We want to find, among 11 crystals that contain gallium, one with an elastic constant C44 of 76 GPa, give or take 3 GPa. Candidates are calculated one after another with SevenNet-0 in SevenNet. From previous calculations, the formation energy of each candidate is as follows.

| candidate | structure | formation energy (eV/atom) |
|---|---|---|
| Y3GaN4 | R-3m | -1.249 |
| ZnGa4CdO8 | F-43m | -1.726 |
| Zr2GaC | P6_3/mmc | -0.756 |
| Ga6BiPO14 | R3m | -1.668 |
| Sc2AlGaO6 | P-6m2 | -3.018 |
| Ga3InSb2P2 | R3m | -0.196 |
| AlGa4As4N | R3m | -0.230 |
| GaCuS2 | P3m1 | -0.507 |
| GaIn6Sb7 | R3m | -0.114 |
| Ga5Co2Ru3 | R-3m | -0.334 |
| GaIn2BiS6 | R3 | -0.439 |

For crystals that contain gallium, previous results suggest that the elastic constant C44 is usually lower when the formation energy is higher. This steers the search. The search begins with Ga3InSb2P2, giving 16 GPa. This is below the target, so we move to a crystal with a lower formation energy, namely ZnGa4CdO8 (-1.726 eV/atom), which gives 80 GPa. The last two results, taken on a straight line, reach the target at a formation energy of approximately -1.630 eV/atom. The candidate closest to this value is Ga6BiPO14 (-1.668 eV/atom), for which the result is 42 GPa. Outcome: no match. The formation energy being sought should lie between -1.726 eV/atom and -1.668 eV/atom, judging by the results and the rule behind the search, yet no untried candidate has a formation energy in that interval. The best we managed was 80 GPa, for ZnGa4CdO8.